Out of 12 crystals that contain bromine, we want the one with an elastic constant C33 of 79.75 GPa, within 4.00 GPa. Calculations use MACE-MPA-0 in MACE 0.3.16 and treat one candidate at a time.

From earlier calculations we have the following values of mean nearest-neighbour distance for the candidates.

| candidate | structure | mean nearest-neighbour distance (Å) |
|---|---|---|
| SrCaBr4 | R-3m | 3.12 |
| Tl3I2Br | P-6m2 | 3.49 |
| Sc2BiBrO4 | P4/mmm | 2.19 |
| Sr3Ru2Br2O5 | I4/mmm | 2.38 |
| ScAgPBr | R3m | 2.62 |
| Ta4BrN | P4mm | 2.51 |
| Li6BrClO2 | P4/mmm | 2.13 |
| CuAgIBr | R3m | 2.59 |
| Ag3IBr2 | P-3m1 | 2.96 |
| LaYBr6 | P-6 | 2.95 |
| InSb2BrO4 | P4/mmm | 2.34 |
| Rb2Li2Br2O | I4/mmm | 2.63 |

What we know from crystals that contain bromine is that a larger mean nearest-neighbour distance tends to come with a lower elastic constant C33. The choice of candidates follows from this.

We start with SrCaBr4 and obtain 35.09 GPa. With the value too low, the next choice is Rb2Li2Br2O, which has a smaller mean nearest-neighbour distance of 2.63 Å and gives 29.08 GPa. The value for Rb2Li2Br2O departs from the target, contrary to the guide. The mean nearest-neighbour distance is evidently not the only thing that matters, so we keep searching. With the value too low, the next choice is Sc2BiBrO4, which has a smaller mean nearest-neighbour distance of 2.19 Å and gives 125.48 GPa. Drawing a straight line through the last two results, we expect the target at a mean nearest-neighbour distance of roughly 2.40 Å. We take Sr3Ru2Br2O5 (2.38 Å) and obtain 78.20 GPa. This is the crystal that meets the target of 79.75 GPa, so the search is complete.